We look for the biaxial strain in the (001) plane at which Si7Ge (P-43m) has an in-plane stress of -2.46 GPa. A deviation of up to 0.40 GPa is accepted. Each run is an r2SCAN calculation with VASP 6.6.1. Only the settings -2.4, -1.2, +1.2 and +2.4 % are available for runs.

Starting point: -2.4 %. This gives -4.66 GPa. The search stands at a value that is too low. It is known that more stretching needs more tensile stress. Following that, the next setting is +1.2 %. It gives 2.08 GPa. A straight line through the last two runs reaches the target at about -1.2 %. The nearest available setting is -1.2 %, which gives -2.24 GPa. The result falls within the tolerance. The search is done, with three runs in total.